Calculations with PBE in CP2K, made for one candidate at a time, are to find which of 13 crystals of space group Cc has a minimum direct gap of 1.42 eV, within 0.09 eV. For each candidate the formation energy is already known from earlier work of this kind and appears in the table that follows.

| candidate | formation energy (eV/atom) |
|---|---|
| BaSeS | -1.421 |
| ScInTe3 | -0.823 |
| YMg2VO6 | -2.607 |
| Au2SiS3 | -0.315 |
| Lu4NbInO10 | -2.950 |
| Ti2N2O | -1.877 |
| Mg2VInO6 | -2.121 |
| Lu4NbGaO10 | -3.033 |
| AsPO5 | -1.309 |
| ScSbTe3 | -0.530 |
| Mg2ScVO6 | -2.630 |
| Mg2VAlO6 | -2.575 |
| ZnSnAsP | -0.190 |

For crystals of space group Cc, previous results indicate that the minimum direct gap is mostly smaller where the formation energy is higher. The search uses this to select candidates.

The first candidate is Mg2ScVO6, whose minimum direct gap comes out as 2.29 eV. Since the value is too high, Ti2N2O is chosen next for its higher formation energy of -1.877 eV/atom. It yields 1.44 eV. With this result the search is complete after two runs, and this crystal is the one sought.